# On the pressure required for a given lattice parameter c of HfAu2 (I4/mmm)

For HfAu2 (I4/mmm), the pressure is sought at which the lattice parameter c equals 8.62 Å within a tolerance of 0.01 Å. The calculations are done with PBEsol in VASP. Runs are possible at 0, 3, 6 and 9 GPa, and at no intermediate or other setting.

A first run is made at 0 GPa. It gives 8.65 Å.

With the value too high, the choice of the next setting follows from physics: pressure usually shortens the lattice parameters. The run at 3 GPa gives 8.62 Å.

This meets the target: at 3 GPa, the result is 8.62 Å, after two runs in total.